### Screening crystals that contain silicon by band gap

Which of 12 crystals that contain silicon has a band gap of 2.0 eV, within 0.1 eV? We calculated the band gap for one candidate at a time with PBE+D3 in SIESTA 5.4.2. Relaxation of the structures had been done with PBE ahead of these runs. The mean atomic mass is already known for each candidate:

| candidate | mean atomic mass (u) |
|---|---|
| SiGeO4 (C222_1) | 27 |
| Si3N4 (Fd-3m) | 20 |
| Si2GeN4 (P2_1/m) | 26 |
| Zn2SiSnO6 (R3) | 37 |
| Li8SiGeO8 (Amm2) | 16 |
| Si2Ge3SnN8 (Pm) | 36 |
| SiC (P6_3mc) | 20 |
| Zn4SiGeSn2O12 (R3) | 40 |
| Si3N4 (P31c) | 20 |
| Si3SnO8 (Imm2) | 28 |
| Si3SnO8 (Cmmm) | 28 |
| MgSiO3 (C2/c) | 20 |

Going by earlier results for crystals that contain silicon, candidates with a higher mean atomic mass should mostly have a smaller band gap, so the choice is made on that basis. For Si3N4 (P31c), the first candidate, the band gap is 4.6 eV. The value is too high, so the next candidate, Zn2SiSnO6, has a higher mean atomic mass (37 u). It yields 1.8 eV. A linear estimate from the last two points suggests a mean atomic mass near 36 u. The closest remaining candidate is Si2Ge3SnN8, at 36 u, giving 2.0 eV. So this is the one, and the search is complete after three runs.